Using GPAW with HSE06@PBE, a series of runs for Li2O (antifluorite) was made to locate the pressure that gives a minimum direct gap of 7.639 eV to within 0.020 eV. For every crystal, the structure entering these calculations had first been relaxed with r2SCAN. At 0, 1.5, 3, 4.5 and 6 GPa, and at no other setting, runs could be performed.

The first run, at 0 GPa, gives 7.166 eV. At the outermost setting the value already fell short of the target, which leaves settings on one side only. Of these, 3 GPa is run next, with a result of 7.411 eV. A linear estimate from the last two points puts the target near 5.8 GPa, so the next run is at 6 GPa, the closest available setting. It yields 7.631 eV. Since this is within the tolerance, no further runs are needed, and the search is complete after three runs.